## Required biaxial strain in the (001) plane for a given strain normal to the plane of CoSi2 (fluorite)

The question is at which biaxial strain in the (001) plane the strain normal to the plane of CoSi2 (fluorite) reaches -0.7 %, within 0.1 %. I answer it with MACE-MPA-0 calculations in MACE. Runs are available only at -1, -0.5, +0.5 and +1 %.

At -1 % the result is 1.5 %. The value so far is too high. Since a crystal that is stretched in a plane usually gets thinner across it, I moved to -0.5 %, which gave 0.7 %. From the last two runs, a linear estimate points to about +0.37 %, so I chose +0.5 % as the nearest available setting. It gives -0.7 %. This value is acceptable, and I stopped the search.